The task: among 15 crystals of space group Pm, find one with a volume per atom of 10.07 Å³, within 0.70 Å³. Each candidate takes an r2SCAN calculation in VASP, run one after another.

Each candidate's mean atomic mass is already available:

| candidate | mean atomic mass (u) |
|---|---|
| Si5Sn7 | 80.95 |
| La3Y3Ta2O14 | 57.70 |
| Si11Sn5 | 56.41 |
| Zr2NiPtSi4 | 68.57 |
| Al2SbP | 51.67 |
| Ba2GeTeSe2S | 94.98 |
| GaInB2N4 | 32.77 |
| CuAgPdSn | 99.14 |
| Mg2ZnCd5O8 | 50.25 |
| Nb2CN | 52.96 |
| La2Lu2N3F3 | 72.68 |
| HfTi7Si8 | 46.14 |
| Zr2TiMoSi4 | 54.83 |
| NbMoCN | 53.72 |
| TiNb2CN2 | 45.62 |

Among crystals of space group Pm, a higher mean atomic mass mostly goes with a larger volume per atom, according to earlier results. This helps us choose.

The first candidate is Ba2GeTeSe2S, with a volume per atom of 32.68 Å³.

Since the value is too high, the next candidate has a lower mean atomic mass: GaInB2N4 with 32.77 u, giving 10.54 Å³.

That matches 10.07 Å³ closely enough, and we have found our crystal.